The task is to find the share of Zn replaced by Mg at which the lattice parameter c of Zn3Cd3Se2S4 (P3m1) reaches 19.9443 Å, to within 0.0300 Å. Calculations with PBEsol in VASP 6.6.1 are used to answer it. For this study, calculations are possible at 0, 33.3, 66.7 and 100 % and at no other setting.

A first calculation at 66.7 % yields 20.0231 Å. That is too high. To establish the direction, a second run at 100 % was made, giving 20.0897 Å.

A straight line through the last two runs reaches the target at about 27 %. The nearest available setting is 33.3 %, which gives 19.9965 Å. The step helped but did not go far enough. The next run, at 0 %, gives 19.8509 Å. Neither 0 % nor 33.3 % gives a result within tolerance, although the target of 19.9443 Å lies between them and no setting sits between the two. The closer of the pair is 33.3 %, with 19.9965 Å. Interpolating linearly gives an estimate of about 21 %.